Crystals of space group P2/m screened by minimum direct gap

Out of 16 crystals of space group P2/m, one with a minimum direct gap of 3.01 eV is sought, within 0.08 eV. Each candidate is calculated in turn with r2SCAN+rVV10 in the unnamed plane-wave code. Known values of the mean nearest-neighbour distance, from earlier calculations, are listed for each candidate below.

\begin{tabular}{lr}
\hline
candidate & mean nearest-neighbour distance (Å) \\
\hline
ZrSnS4 & 2.5563 \\
Sb4Te4SeS & 2.9562 \\
HfPtSe2S2 & 2.4838 \\
As4Te4SeS & 2.7739 \\
ZrHf2TiS8 & 2.4980 \\
Sb4Se3S3 & 2.7203 \\
GeSnI2Br2 & 2.9245 \\
In4Se3S3 & 2.6161 \\
HfSnS4 & 2.5458 \\
Al2PBrCl2 & 2.2532 \\
Bi4Te4SeS & 3.0329 \\
HfPdS4 & 2.4433 \\
Sc2PBrCl2 & 2.4813 \\
Nb2O5 & 1.9183 \\
ZrPdS4 & 2.4512 \\
ZrPtSe4 & 2.5747 \\
\hline
\end{tabular}

Among crystals of space group P2/m, a larger mean nearest-neighbour distance mostly goes with a smaller minimum direct gap, according to earlier results. The search uses this as a guide.

First comes GeSnI2Br2, with a minimum direct gap of 1.91 eV.

That is too low, so the next candidate has a smaller mean nearest-neighbour distance: HfSnS4, with 2.5458 Å. It gives 1.10 eV.

The value for HfSnS4 moved the wrong way. The rule of thumb based on the mean nearest-neighbour distance is only a guide, and the search continues. Since the value is too low, Nb2O5 is chosen next for its smaller mean nearest-neighbour distance, 1.9183 Å. It gives 2.98 eV.

This crystal meets the target, which ends the search after three runs.